We searched for the biaxial strain in the (100) plane that gave Ni2PdRuGe4 (Pm) a volume per atom of 14.928 Å³, within 0.020 Å³. The calculations used PBE in VASP. The available settings were 0, +0.75, +1.5 and +2.25 %. No others could be used.

A first run at 0 % came out at 14.831 Å³. We had a value that was too low. The physics was clear: stretching a crystal usually gives it more volume. So +1.5 % came next. Its result was 15.024 Å³. The linear estimate from the last two runs was about +0.75 %. The nearest setting we could use was +0.75 %. There the value was 14.921 Å³. That fell within the tolerance. No further run was needed.